**How the pressure can be chosen to give LiI (rock salt) a set shear modulus**

Our aim is to find the pressure at which LiI (rock salt) has a shear modulus of 18.55 GPa, within 0.60 GPa. To this end we carry out a series of PBEsol calculations in Quantum ESPRESSO 7.5. The calculations, however, can be carried out only at 0, 1.5, 3 and 6 GPa, so any answer has to come from among these settings.

At 0 GPa, the first calculation gives a value of 14.98 GPa. The first run was made at one end of the range of settings, and its value came out too low. Only settings on one side of it are left to try, so we turn next to 1.5 GPa, which gives 18.41 GPa. The result therefore lies close enough to the target of 18.55 GPa, and we stop after two runs.